### A survey of crystals of four elements for a prescribed volume per atom

The search covers 10 crystals of four elements, of which one with a volume per atom of 24.1 Å³, to within 0.6 Å³, is required. Each candidate is calculated individually with MACE-MPA-0 in MACE 0.3.16.

The mean atomic mass of each candidate, already known, is listed in the following table.

```json
[
  {"candidate": "Ga6Sb2AsP3", "structure": "Pm", "mean atomic mass (u)": 69.14},
  {"candidate": "GaGe2Sb3Se8", "structure": "C222", "mean atomic mass (u)": 86.57},
  {"candidate": "MgHfAl2O6", "structure": "Pmma", "mean atomic mass (u)": 35.28},
  {"candidate": "AlAg2BS4", "structure": "I-4", "mean atomic mass (u)": 47.72},
  {"candidate": "LiPb2BiO6", "structure": "R3", "mean atomic mass (u)": 72.63},
  {"candidate": "BaGeH2O4", "structure": "I-42d", "mean atomic mass (u)": 34.50},
  {"candidate": "ZnBeSn2As4", "structure": "I-42m", "mean atomic mass (u)": 76.44},
  {"candidate": "MnAlIn2O6", "structure": "P-3m1", "mean atomic mass (u)": 40.76},
  {"candidate": "ZrHfSiO6", "structure": "P3m1", "mean atomic mass (u)": 43.75},
  {"candidate": "Si3Ge2PbC2", "structure": "P3m1", "mean atomic mass (u)": 57.59}
]
```

The choice is guided by a trend in earlier results for crystals of four elements: those with a higher mean atomic mass mostly show a larger volume per atom.

The first calculation, for AlAg2BS4, gives a volume per atom of 19.0 Å³. Since the value falls short of the target, the next candidate should have a higher mean atomic mass. The choice falls on Ga6Sb2AsP3 (69.14 u), which gives 24.0 Å³. With this value, the crystal meets the target of 24.1 Å³ and the search is complete after two runs.